## Identifying a crystal with the required band gap among crystals of space group I-4m2

Among 8 crystals of space group I-4m2, which one has a band gap of 2.9 eV, to within 0.1 eV? Candidates are calculated one after the other with PBE0 in PySCF. The atomic positions and cell parameters were fixed at the result of a preceding relaxation with r2SCAN. For all candidates, the mean atomic mass is available in advance. The values are as follows.

| candidate | mean atomic mass (u) |
|---|---|
| Al2BSb3 | 71.7 |
| Al3Sb2As | 66.6 |
| Al3As2P | 43.6 |
| In3As2P | 87.5 |
| Al2InSb3 | 89.0 |
| Sc2GeTe4 | 96.1 |
| Ga3As2P | 65.0 |
| Al2GaSb3 | 81.5 |

Earlier results for crystals of space group I-4m2 show that those with a higher mean atomic mass mostly have a smaller band gap. This relation is used to guide the choice of candidates.

The first calculation is carried out for In3As2P and yields a band gap of 1.0 eV.

The value lies below the target. The search therefore moves to Al3As2P, whose mean atomic mass of 43.6 u is lower, and obtains 2.9 eV.

The value agrees with the target of 2.9 eV within the tolerance, so this crystal is the one being looked for.